# Search over biaxial strain in the (001) plane for the mean nearest-neighbour distance of LiInCd2Se4 (I-42m)

LiInCd2Se4 (I-42m), mean nearest-neighbour distance. Want 2.5787 Å, within 0.0030 Å. Will scan biaxial strain in the (001) plane. HSE06 calculations in VASP 6.6.1. Settings are limited to -3, -1.5, 0, +1.5 and +3 %. Other values cannot be run.

At 0 % the value is 2.5943 Å. Value too high at this point. Stretching a crystal usually moves its atoms apart, so we try -3 % next. The run gives 2.5631 Å. By a straight line through the last two points, the target lies at about -1.5 %. The run at -1.5 %, the closest setting available, gives 2.5785 Å. Close enough to 2.5787 Å. Search done after three runs.